A target surface energy among films with (11-20) faces that contain bismuth

Which of 8 films with (11-20) faces that contain bismuth has a surface energy of 0.68 J/m², within 0.02 J/m²? We calculated the surface energy for one candidate at a time with PBEsol in the unnamed code.

For each candidate, the mean nearest-neighbour distance from earlier calculations is as follows:

| candidate | crystal structure | film | mean nearest-neighbour distance (Å) |
|---|---|---|---|
| BaAgBi(11-20) | P6_3/mmc | 4.9 Å | 2.95 |
| AlBiO3(11-20) | R-3 | 10.1 Å | 1.92 |
| SrBiSbO6(11-20) | P312 | 5.4 Å | 2.00 |
| NaBiS2(11-20) | R-3m | 4.0 Å | 2.57 |
| Li4InAg2Bi(11-20) | R3m | 11.6 Å | 2.73 |
| BiFeO3(11-20) | R3c | 8.2 Å | 1.96 |
| Hf4BiAsP2(11-20) | P-6m2 | 9.3 Å | 2.55 |
| K2ZnCdBi2(11-20) | P-6m2 | 7.2 Å | 2.95 |

The choice is guided by earlier results for films with (11-20) faces that contain bismuth: in these, a larger mean nearest-neighbour distance usually comes with a lower surface energy.

We began with K2ZnCdBi2(11-20), which gives 0.38 J/m².

Below the target, hence a smaller mean nearest-neighbour distance: Li4InAg2Bi(11-20), with 2.73 Å, gives 0.69 J/m².

That identifies the crystal sought, and no further candidates are needed.